### Finding the biaxial strain in the (0001) plane that gives ZnCd3S4 (P3m1) a chosen volume per atom

Using PET-OMAD-S in UPET 0.3.1, we search for the biaxial strain in the (0001) plane at which the volume per atom of ZnCd3S4 (P3m1) comes to 22.7 Å³, allowing a deviation of 0.1 Å³. The setting must come from the list -2.4, -1.2, 0, +1.2 and +2.4 %, as these are the only values at which a run is possible.

A first calculation at +1.2 % returns 23.7 Å³. The value so far is too high. Since stretching a crystal usually gives it more volume, the next run moves to -1.2 %, which gives 23.0 Å³. A straight line through the two latest runs meets the target near -2.2 %. The closest setting on offer is -2.4 %. It returns 22.7 Å³. Here the result reaches the target of 22.7 Å³ within the tolerance, and the search ends.